**Finding the biaxial strain in the (001) plane at which NiSi (Pmmn) reaches a target Fermi velocity**

Here is how I found the biaxial strain in the (001) plane at which NiSi (Pmmn) has a Fermi velocity of 6.08 ×10⁵ m/s, to within 0.01 ×10⁵ m/s. All runs were done with r2SCAN in VASP. The crystal structures themselves had been relaxed beforehand with PBE. The settings open to us are -0.75, 0, +0.75 and +1.5 %, and no other values can be run.

At 0 %, the first calculation came out at 6.05 ×10⁵ m/s. Since the result was too low and one point alone gives no direction, I added a run at +0.75 %, which came out at 6.01 ×10⁵ m/s. From a linear estimate based on the last two runs, the target should lie near -0.56 %, so I went to the nearest available setting, -0.75 %, and got 6.08 ×10⁵ m/s. Since this lies within the tolerance, the search was complete after three runs.